We search 15 crystals of space group R3m that contain tin for one whose elastic constant C44 equals 60.31 GPa within 2.00 GPa. Each candidate requires a calculation with MACE-MPA-0, carried out in MACE. For each candidate, the formation energy has already been calculated. These values are collected in the following table.

| candidate | formation energy (eV/atom) |
|---|---|
| ScTaPd2Sn2 | -0.5125 |
| SiGe7Sn2 | 0.0486 |
| Zr2AuIrSn2 | -0.6648 |
| InAu2Sn2Pb | -0.1480 |
| Ge9Sn | 0.0228 |
| Zr2CoAuSn2 | -0.5515 |
| CaSnO2 | -2.0445 |
| ZnSnAsP | -0.1708 |
| Zn3CdSiSnO8 | -1.7263 |
| Li2Ga2CdSn | -0.1811 |
| SiGe3Sn6 | 0.0889 |
| Mg3CdSiSnO8 | -2.3383 |
| Si9Sn | 0.0643 |
| Si6Ge3SnC4 | 0.1099 |
| GeSnTeSe | -0.2698 |

Among crystals of space group R3m that contain tin, a higher formation energy has mostly been found together with a lower elastic constant C44 in earlier results. The search makes use of this.

We begin with Si6Ge3SnC4, which gives 1.73 GPa. The result falls short of the target. The next candidate therefore has a lower formation energy: Mg3CdSiSnO8 (-2.3383 eV/atom), which gives 58.97 GPa. This agrees with the target of 60.31 GPa within the tolerance, which identifies the crystal sought after two runs.